# Biaxial strain in the (0001) plane as a control on the volume per atom of Hf4AlN3 (P6_3/mmc)

We ask at which biaxial strain in the (0001) plane the volume per atom of Hf4AlN3 (P6_3/mmc) reaches 13.891 Å³, within 0.010 Å³, and answer this with PBE calculations in VASP 6.6.1. No settings other than 0, +0.5, +1 and +1.5 % were considered in the runs.

Starting at 0 %, the result is 13.723 Å³.

The current value is too low, and the physics offers a clear guide here: stretching a crystal usually gives it more volume. Following this, the search turns to +0.5 %, where the value is 13.806 Å³.

A straight line through the last two runs reaches the target at about +1.01 %. The nearest available setting is +1 %, which gives 13.895 Å³.

The value falls within the tolerance, and the search stops here, having used three runs.